### In-plane stress of NaN3 (R-3m) as a function of biaxial strain in the (0001) plane

The task is to find the biaxial strain in the (0001) plane at which the in-plane stress of NaN3 (R-3m) reaches 0.63 GPa, within 0.05 GPa. PET-OMAD-S calculations in UPET provide the answer. The available runs cover -1.6, -0.8, +0.8 and +1.6 % and no settings in between.

The first run, at -1.6 %, gives -0.49 GPa.

The current result is too low, and more stretching needs more tensile stress. The search therefore tries -0.8 % next and obtains -0.23 GPa.

A linear estimate from the last two results points to roughly +1.85 %, so the next run goes to +1.6 %, the closest available setting, and returns 0.60 GPa.

This meets the target: +1.6 % gives 0.60 GPa, after three runs.

The table below gives the full sequence of runs, in the order in which we made them.

```
strain (%)  in-plane stress (GPa)
-1.6                        -0.49
-0.8                        -0.23
1.6                          0.60
```